Goal: a band gap of 1.8 eV, within 0.1 eV. Candidates: 10 films with (010) faces. Method: r2SCAN+D3(BJ)-ATM in the unnamed plane-wave code, one candidate per run. From earlier calculations, the mean nearest-neighbour distance of each candidate is known:

| candidate | crystal structure | film | mean nearest-neighbour distance (Å) |
|---|---|---|---|
| Na5LiC6(010) | Imm2 | 18.2 Å | 1.8764 |
| NbVO5(010) | Cm | 9.2 Å | 1.7345 |
| TaNbO5(010) | P2_1/m | 3.8 Å | 1.8437 |
| SrCa4O5(010) | C2/m | 5.1 Å | 2.3131 |
| Ba6NO3F2(010) | C2/m | 17.6 Å | 2.6452 |
| Al2SiGeO7(010) | Cm | 11.8 Å | 1.7048 |
| BaZnF4(010) | Cmc2_1 | 7.3 Å | 2.0943 |
| NbGaO4(010) | P2/c | 11.1 Å | 1.8857 |
| Ga2O3(010) | Pbcn | 5.0 Å | 1.8730 |
| SrCaZn4P4(010) | C2/m | 6.0 Å | 2.4825 |

Among films with (010) faces, earlier results link mean nearest-neighbour distance and band gap: those with a larger mean nearest-neighbour distance mostly have a smaller band gap. This helps us pick.

1. We calculate Na5LiC6(010) first. It gives 3.6 eV.
2. Since the result is too high, we choose a crystal with a larger mean nearest-neighbour distance. This is SrCa4O5(010), at 2.3131 Å. Its result is 1.8 eV.

This crystal meets the target of 1.8 eV. The search ends after two runs.